**Which of the crystals of space group P4/mmm has the wanted mean nearest-neighbour distance: work so far**

Among 14 crystals of space group P4/mmm, we want one with a mean nearest-neighbour distance of 3.10 Å, accepting a deviation of up to 0.03 Å. The candidates are run one by one with optB88-vdW in SIESTA. Below is the mean atomic mass of each candidate, which is available before any of the new calculations.

| candidate | mean atomic mass (u) |
|---|---|
| Al4Ni3Pd | 48.8 |
| Ba2TaIrO6 | 74.4 |
| Ba2HfTiO6 | 59.7 |
| ZnCdSn2O4 | 59.9 |
| PtRh | 149.0 |
| La2PN | 80.7 |
| FeCo2Ni | 58.1 |
| TiMoCN | 42.5 |
| TiGa | 58.8 |
| La2MgCdAg4 | 105.8 |
| BaSrHf2O6 | 67.8 |
| Ba2ZrTiO6 | 51.0 |
| TaIr2Mo | 165.3 |
| Mg3ZnO4 | 25.3 |

Within crystals of space group P4/mmm, earlier results link a higher mean atomic mass to a larger mean nearest-neighbour distance in most cases. This relation shapes the choice of candidates.

A first run for Al4Ni3Pd yields 2.54 Å. The result is below the target, which points to a crystal with a higher mean atomic mass. Next is La2MgCdAg4 (105.8 u), giving 3.11 Å. With this value inside the tolerance, the search is complete and this crystal is the answer.